We seek the uniaxial strain along z at which WC (P-6m2) attains a shortest interatomic distance of 2.201 Å, within 0.002 Å, using PBEsol calculations in the unnamed plane-wave code. Calculations are, however, available only at -3, -2.5, -2, -1.5, -1, -0.5, 0, +0.5, +1, +1.5, +2, +2.5 and +3 %, so the answer must be drawn from these settings alone.

The first run, at 0 %, gives 2.191 Å. It is known that stretching a crystal usually moves its atoms apart. As the result obtained so far is too low, the search moves accordingly to +1 %, where the value is 2.200 Å. With the target met to within the tolerance, nothing further is required.